Picking a crystal by its change in volume per atom from selenium-doped crystals

Which of 11 selenium-doped crystals has a change in volume per atom of -1.016 %, within 0.200 %? We calculate the change in volume per atom for one candidate at a time, with PBEsol in the unnamed code.

The table below lists the distance to the site's neighbours of every candidate, taken from earlier calculations.

| candidate | crystal structure | defect | mean distance to neighbours (Å) |
|---|---|---|---|
| Ti6CN5 | C2/m | Se-doped, cell of 24 atoms | 2.37 |
| Ga5As4P | Cm | Se-doped, cell of 50 atoms | 2.55 |
| MgSiO3 | Pnma | Se-doped, cell of 40 atoms | 2.28 |
| Al2In2SbAs3 | Pmm2 | Se-doped, cell of 32 atoms | 2.66 |
| Ge | P4_32_12 | Se-doped, cell of 48 atoms | 2.63 |
| CdSiP2 | I-42d | Se-doped, cell of 40 atoms | 2.63 |
| NbP | I4_1md | Se-doped, cell of 36 atoms | 2.57 |
| KClO3 | P2_1/m | Se-doped, cell of 40 atoms | 1.67 |
| CaMoO4 | I4_1/a | Se-doped, cell of 24 atoms | 2.29 |
| Cs3RbI2Br2 | R-3m | Se-doped, cell of 32 atoms | 3.69 |
| SrSO3 | P2_1/m | Se-doped, cell of 30 atoms | 1.71 |

Among selenium-doped crystals, a larger distance to the site's neighbours mostly goes with a smaller change in volume per atom, according to earlier results. This helps us choose. The calculation for Se-doped Al2In2SbAs3, the first candidate, gives 1.016 %. Too high. We pick a crystal with a larger distance to the site's neighbours, Se-doped Cs3RbI2Br2 (3.69 Å), and get -0.929 %. This is the crystal we were looking for.